### Finding the biaxial strain in the (0001) plane that gives SnC (P6_3mc) a chosen in-plane stress

Which biaxial strain in the (0001) plane gives SnC (P6_3mc) an in-plane stress of −5.52 GPa, within 0.50 GPa? We find out by calculation with PBEsol in the unnamed code. Only the settings -1.6, -0.8, +0.8 and +1.6 % are open to us.

The search starts at −0.8 %, which gives −2.73 GPa.

At this point the value is too high. A known fact helps here: more stretching needs more tensile stress. It points the search toward −1.6 %. The value for −1.6 % is −5.63 GPa.

This falls within the tolerance. No further runs are needed.